The target is an electron affinity of 3.54 eV for CdTe (zinc blende), within 0.04 eV. The setting to vary is the thickness of a film with (110) faces. Each run uses revPBE in GPAW. A separate relaxation with PBE gave the crystal structures. The available settings are 4.7, 7, 9.4 and 11.7 Å. No others can be used.

We start at 9.4 Å. The result is 3.69 eV. The result exceeds the target. We need a second point to see the trend. At 4.7 Å, the value is 3.04 eV. The target lies between the results at 4.7 Å and 9.4 Å. So the next run is at 7 Å, between them. It gives 3.56 eV. This is close enough. The search is complete after three runs.